For TaAgO3 (Fd-3m), which biaxial strain in the (110) plane brings the mean nearest-neighbour distance to 2.0763 Å, within 0.0020 Å? We calculate it with r2SCAN, using the unnamed code. Any run has to use one of -2.4, -1.2, 0, +1.2 and +2.4 %. Settings in between are not available.

At +2.4 % the result is 2.1129 Å. The value so far is too high. Since stretching a crystal usually moves its atoms apart, the next setting to try is 0 %, and it gives 2.1070 Å. Good direction, not there yet. Going further to -1.2 % gives 2.0911 Å. The linear estimate from the last two runs is about -2.3 %. The nearest setting we can use is -2.4 %: 2.0757 Å. That is inside the tolerance. No further runs are needed.